Which pressure brings the lattice parameter a of GaFe6Sn (P4/mmm) to 3.669 Å, within 0.004 Å? Calculations with PBEsol in VASP can answer this. The available settings are limited to 0, 5, 10 and 15 GPa, so the answer has to be taken from among these.

At 15 GPa, the calculation gives 3.620 Å.

Because pressure usually shortens the lattice parameters, and the current value is too low, the appropriate next step is 10 GPa. The run there gives 3.645 Å.

Linearly, the target would be reached at about 5.2 GPa. The nearest setting available is 5 GPa, and it yields 3.670 Å.

This agrees with 3.669 Å within the tolerance, so no further runs are needed.

For completeness, the runs are listed here in the order in which they were done.

| pressure (GPa) | a (Å) |
|---|---|
| 15 | 3.620 |
| 10 | 3.645 |
| 5 | 3.670 |